To find which of 8 crystals that contain carbon reaches a Young's modulus of 62.1 GPa within 10.0 GPa, the candidates are calculated in turn with PET-MAD-S 1.6 in UPET 0.3.1.

For each candidate, the formation energy is already known from previous calculations and is listed below.

```
candidate	formation energy (eV/atom)
TaSiC2 (P-4m2)	-0.0069
VWSiC (Pmm2)	-0.1080
Hf3TaC4 (P-43m)	-0.4874
Ti2VCN2 (C2/m)	-1.4815
ScTiCN (R3m)	-1.5024
Ge3C (C2/m)	0.5837
GeSn4C (Cm)	0.4236
TaNbC (P31m)	-0.6587
```

Among crystals that contain carbon, a higher formation energy has mostly gone with a lower Young's modulus in earlier results. This trend guides the choice of candidates.

Starting with Hf3TaC4, the calculated Young's modulus is 181.1 GPa. To bring the value down, the next candidate should have a higher formation energy. The choice is GeSn4C, at 0.4236 eV/atom, which gives 72.2 GPa. From the last two points, a straight line predicts a formation energy of roughly 0.5081 eV/atom. The nearest remaining crystal is Ge3C, with 0.5837 eV/atom. It yields 61.9 GPa. The search is complete after three runs, because this crystal matches the target within the tolerance.